Search for a target Debye temperature among crystals that contain barium

The search seeks, among 17 crystals that contain barium, one with a Debye temperature of 226.24 K to within 10.00 K, calculating each candidate in turn with CHGNet 0.3.0 in the chgnet package. Earlier calculations give the following mean nearest-neighbour distances for the candidates.

| candidate | structure | mean nearest-neighbour distance (Å) |
|---|---|---|
| Ba2VBiO6 | P4/mmm | 2.19 |
| BaRuO3 | cubic perovskite | 2.20 |
| BaCaHf2O6 | Pmm2 | 2.19 |
| BaCd2Sb2 | P-3m1 | 3.08 |
| Ba2TiO4 | I4/mmm | 2.24 |
| BaTaO3 | cubic perovskite | 2.24 |
| BaNbO3 | cubic perovskite | 2.25 |
| Ba2TaFeO6 | P4/mmm | 2.17 |
| BaSnSO2 | P4/mmm | 2.39 |
| BaCoCO2 | P4/mmm | 2.14 |
| BaSnO3 | cubic perovskite | 2.27 |
| BaCd2As2 | P-3m1 | 2.91 |
| Ba2SnO4 | I4/mmm | 2.26 |
| Ba2Fe2H2Se2O | I4/mmm | 2.49 |
| Ba2VNiO6 | P4/mmm | 2.10 |
| Ba2ZrO4 | I4/mmm | 2.28 |
| Ba4FeNiO8 | Pc | 2.06 |

Candidates are selected according to a trend among crystals that contain barium: earlier results show that a larger mean nearest-neighbour distance mostly goes with a lower Debye temperature.

BaCd2Sb2 is taken first and gives 34.72 K. Too low, so the search turns to a smaller mean nearest-neighbour distance, choosing Ba2Fe2H2Se2O (2.49 Å), which gives 227.92 K. The search ends here, as this crystal fulfils the requirement.